Matching a set phonon-limited electron mobility at 300 K in the strained plane for SrGaSiH (P3m1) by varying the biaxial strain in the (0001) plane

This entry records a search for the biaxial strain in the (0001) plane that brings the phonon-limited electron mobility at 300 K in the strained plane of SrGaSiH (P3m1) to 322.8 cm²/(V s), with a tolerance of 1.0 cm²/(V s). Each run uses PBEsol in Quantum ESPRESSO 7.5. The mobility also draws on other calculations: HSE06 bands from VASP, and GGA electron–phonon couplings from Quantum ESPRESSO. The settings open to calculation are limited to 0, +1.2, +2.4 and +3.6 %.

The search begins at 0 %, which gives 326.3 cm²/(V s). With the first result too high at an end of the range, only one side of the settings was left to try. Setting +2.4 % came next and yielded 301.0 cm²/(V s). Since the target falls between the values at 0 % and +2.4 %, +1.2 % is tried next. It gives 323.2 cm²/(V s). The result is within the tolerance, and no further runs are needed. By interpolation, a value of exactly 322.8 cm²/(V s) corresponds to about +1.22 %.